The aim is to find, among 8 crystals of space group Cmc2_1, a crystal whose band gap is 4.962 eV to within 0.100 eV. Candidates were calculated one after another using PBEsol in SIESTA. All calculations start from structures relaxed with PBE.

The known mean atomic masses of the candidates are as follows.

```
candidate	mean atomic mass (u)
Ag2GeS3	64.1
Ge2N2O	37.9
WP2	81.9
TaAlO4	45.3
Si2N2O	20.0
ScTaO4	48.3
CdPb2As2	135.3
LaTaO4	64.0
```

Earlier results for crystals of space group Cmc2_1 show that those with a higher mean atomic mass mostly have a smaller band gap. This tendency guides the choice of the next candidate. The first candidate is Ag2GeS3, whose band gap comes out as 0.424 eV. The next candidate is Si2N2O, selected for its lower mean atomic mass of 20.0 u, since the previous value was too low. Its result is 4.935 eV. This crystal meets the target within the tolerance and is the one sought.